At which biaxial strain in the (0001) plane does the density of ScGaIn2O6 (R3) come to 6.16 g/cm³, within 0.01 g/cm³? This is determined by calculations with PBE in VASP 6.6.1. Only -2, -1, 0, +1 and +2 % are available as settings for the runs.

Run 1 at 0 %: 6.03 g/cm³.

The result so far is too low, and stretching a crystal usually lowers its density. On that basis the search continues with -1 %, which returns 6.09 g/cm³.

Fitting a straight line to the last two results puts the target near -2.2 %. A run at -2 %, the nearest available setting, yields 6.16 g/cm³.

That meets the target of 6.16 g/cm³ within the set tolerance, so no further runs are needed.